Which of 14 crystals of space group I4/mmm reaches a minimum direct gap of 0.58 eV, within 0.10 eV, is settled by calculation. With HSE06@PBE in GPAW, the candidates are treated one at a time. A word on the structures: they were relaxed with PBEsol before the calculations reported here.

The table below gives the mean atomic mass of each candidate, which is known beforehand.

| candidate | mean atomic mass (u) |
|---|---|
| Na2PtH4 | 35 |
| Li2PtH4 | 30 |
| K2CaH4 | 17 |
| La2TeO2 | 87 |
| CsBrF | 77 |
| Pb3Se2S | 135 |
| SrLi2Ta2O7 | 48 |
| MgC2 | 16 |
| Ba2SnO4 | 65 |
| K2PtH4 | 40 |
| Ag3IBr2 | 102 |
| K2Li2I2O | 52 |
| Na3BrCl2 | 37 |
| BaS2 | 67 |

The choice is guided by what earlier results show for crystals of space group I4/mmm: a higher mean atomic mass usually comes with a smaller minimum direct gap.

First we calculate Na2PtH4, which gives 3.21 eV. This is too high, so the next candidate should have a higher mean atomic mass: La2TeO2, with a mean atomic mass of 87 u. It gives 3.30 eV. With La2TeO2 the value moved the wrong way. The mean atomic mass guides the search, but it does not decide everything, and we carry on. To bring the value down, we move to a higher mean atomic mass and take Pb3Se2S, at 135 u. The calculation gives 0.54 eV. This crystal is therefore the one we were looking for.